Which of 11 crystals of three elements has a band gap of 2.671 eV, within 0.100 eV? The band gap is calculated with PBE+SOC in the unnamed code, one candidate at a time.

The following table gives the mean atomic mass of each candidate, known before the search.

```
candidate                   mean atomic mass (u)
Hf3TiO8 (I-42m)                             59.3
LaAgO2 (R-3m)                               69.7
NaAgTe (P4/nmm)                             86.2
NaLiTe (P4/nmm)                             52.5
Si2GeO6 (C2)                                25.0
CsSnCl3 (cubic perovskite)                  71.6
Ca2SeS (P-6m2)                              47.8
GeSn3C2 (P3m1)                              75.5
HfTi2N3 (P2_1/m)                            52.7
HfSiC2 (P6_3mc)                             57.6
NaAuTe (P4/nmm)                            115.9
```

Earlier results for crystals of three elements show that those with a higher mean atomic mass mostly have a smaller band gap. This guides the choice of candidates.

1. First, NaLiTe is calculated. Result: 1.994 eV.
2. Below target, so the next candidate is Ca2SeS, with a lower mean atomic mass of 47.8 u. It gives 2.613 eV.

The crystal meets the criterion, so no further candidate is needed. Total: two runs.